### Setting share of S replaced by Te to obtain a target mean nearest-neighbour distance for GaCuS2 (I-42d)

At which share of S replaced by Te would the mean nearest-neighbour distance of GaCuS2 (I-42d) come to 2.394 Å, within 0.010 Å? This was determined by PBEsol calculations in the unnamed code. The workflow allowed runs at 0, 25, 50, 75 and 100 % and at no other settings.

The first run, at 50 %, gave 2.350 Å. As the value fell short of the target and one run could not show the direction, a second run was made at 100 %. It returned 2.566 Å. The runs at 50 % and 100 % enclosed the target. A run at 75 %, between them, gave 2.388 Å. This value was accepted as within the tolerance, which ended the search. Between the runs made, the value of exactly 2.394 Å corresponded to about 75.8 %.